Out of 10 sheets that contain silicon, we want the one with an energy above the bulk of 0.426 J/m², within 0.009 J/m². Candidates are calculated in turn with MACE-MPA-0+D3(BJ), using MACE 0.3.16. Here is the layer spacing of each candidate, as found in earlier calculations.

| candidate | form | layer spacing (Å) |
|---|---|---|
| SiGe5P6 | 2 layers | 6.36 |
| CrSiTe3 | 2 layers | 6.82 |
| YSiTe3 | 3 layers | 7.27 |
| ScSiSe3 | 4 layers | 6.66 |
| Al2Si4O11 | 2 layers | 9.33 |
| SiGeP2 | 3 layers | 6.43 |
| Hg6Si2O7 | 2 layers | 3.70 |
| Cr2SiGeTe6 | 2 layers | 6.79 |
| SiSeS | 3 layers | 6.00 |
| PtSiTeSe2S | 2 layers | 5.80 |

For sheets that contain silicon, earlier results point to a pattern: when the layer spacing is larger, the energy above the bulk is mostly lower. We choose candidates with that in mind.

The first calculation, for SiGe5P6, gives an energy above the bulk of 0.575 J/m².

Too high, which points to a larger layer spacing. YSiTe3, at 7.27 Å, gives 0.408 J/m².

A straight line through the last two results puts the target at a layer spacing of about 7.17 Å. The nearest remaining candidate is CrSiTe3, at 6.82 Å, and it gives 0.423 J/m².

So this crystal is the one we were looking for.